To find where the density of W3Mo2 (Fmmm) equals 15.89 g/cm³ within 0.01 g/cm³, we vary the strain along [001] under uniaxial stress and calculate each setting with PBEsol in VASP. We compute this quantity only at -1.5, -0.75, 0, +0.75 and +1.5 %.

At 0 %, the calculation yields 15.85 g/cm³. So far the value is too low. The known trend that stretching a crystal usually lowers its density points toward −1.5 %, and the run there produces 15.94 g/cm³. From a linear estimate, the target lies at about −0.67 %. The nearest setting we can use is −0.75 %, and it yields 15.90 g/cm³. The value at −0.75 %, 15.90 g/cm³, satisfies the target, so we stop after three runs.